# Ag (hcp): share of Ag replaced by Cu required for a target density

At what share of Ag replaced by Cu does the density of Ag (hcp) come to 9.07 g/cm³, within 0.06 g/cm³? This is settled by calculations with EAM in LAMMPS. Calculations are available only at 0, 25, 50, 87.5 and 100 %.

A first calculation at 50 % gives 9.72 g/cm³. The value exceeds the target, and the way to go is not yet known. A run at 87.5 % gives 9.10 g/cm³. This falls within the tolerance, which concludes the search.